Share of Sn replaced by Pb as a control on the mean nearest-neighbour distance of Pd2GeSn (Pmn2_1)

The aim here is to find the share of Sn replaced by Pb at which Pd2GeSn (Pmn2_1) attains a mean nearest-neighbour distance of 2.593 Å, to within 0.002 Å. The mean nearest-neighbour distance is computed with PET-OMAD-S in UPET. No settings other than 0, 25, 50, 75 and 100 % were considered in the runs.

At 50 %, the initial run returns 2.568 Å. This is too low, and a single run does not show which way to go, so a second run is made at 100 %. It gives 2.594 Å. This meets the target of 2.593 Å within the tolerance, which concludes the search after two runs. Interpolated between the runs, the setting for exactly 2.593 Å is about 98.1 %.